**The density of crystals that contain palladium and the search for a wanted value**

This section follows a search among 12 crystals that contain palladium for a density of 12.175 g/cm³, within 0.300 g/cm³, in which the candidates are calculated one at a time with MACE-MPA-0 in MACE.

The table below lists the mean atomic mass, already known, for each of the candidates.

\begin{tabular}{lr}
\hline
candidate & mean atomic mass (u) \\
\hline
AuPd2Sn (P4/mmm) & 132.13 \\
PdPt7Si4Ge4 (Cm) & 117.18 \\
Ni5Pd2 (Immm) & 72.33 \\
CePdSn (half-Heusler) & 121.75 \\
PdS (P4\_2/mmc) & 69.24 \\
HfPd3 (Cu3Au type) & 124.44 \\
Pd4Se5S3 (R3) & 76.39 \\
Ni2PdPtSi2Ge2 (Pm) & 77.54 \\
Ti4Pd3Ir (P4/mmm) & 87.87 \\
MgPd3 (Cu3Au type) & 85.89 \\
Ga2Pd3Pt3 (Fmmm) & 130.49 \\
CoCu2Pd3Sn6 (P-3m1) & 101.46 \\
\hline
\end{tabular}

Among crystals that contain palladium, a higher mean atomic mass has mostly gone together with a higher density in earlier results. The search makes use of this tendency.

The search starts with MgPd3, and the result is 8.984 g/cm³. Since the result falls short of the target, we turn to a higher mean atomic mass and take PdPt7Si4Ge4, with 117.18 u, which gives 12.216 g/cm³. This is the crystal that was sought, and the search ends here.